Target Young's modulus within crystals of space group Pm

Target: a Young's modulus of 209 GPa, within 20 GPa, among 16 crystals of space group Pm. Candidates are run one by one with PBEsol in the unnamed plane-wave code. For each candidate, the mean nearest-neighbour distance from earlier calculations is as follows.

| candidate | mean nearest-neighbour distance (Å) |
|---|---|
| Li4MgZnSiGeO8 | 1.80 |
| Ga7BN8 | 1.83 |
| YMgGaSnN4 | 2.04 |
| Ni4Si3Ge | 2.28 |
| Cd4TeSe2S | 2.60 |
| Ga3AlN4 | 1.92 |
| Si5Ge6Sn | 2.41 |
| Al2Ga4SbAs5 | 2.46 |
| Mg2ZnCdTe4 | 2.71 |
| MgScGaSnN4 | 2.01 |
| In6Sb3As2P | 2.66 |
| Si7GeC8 | 1.89 |
| Ta2NbCN2 | 2.08 |
| Mg4ZnCdO6 | 2.12 |
| Ta2VCN2 | 2.05 |
| Mg2Cd2TeS3 | 2.50 |

Earlier results for crystals of space group Pm show that those with a larger mean nearest-neighbour distance mostly have a lower Young's modulus. This guides the choice here.

Ta2VCN2 is run first and yields 406 GPa. That is too high, so a crystal with a larger mean nearest-neighbour distance is next: Mg2Cd2TeS3, at 2.50 Å. It gives 42 GPa. The last two results, on a straight line, call for a mean nearest-neighbour distance near 2.29 Å. Ni4Si3Ge comes closest with 2.28 Å and gives 217 GPa. This is the crystal that was sought, and the search ends.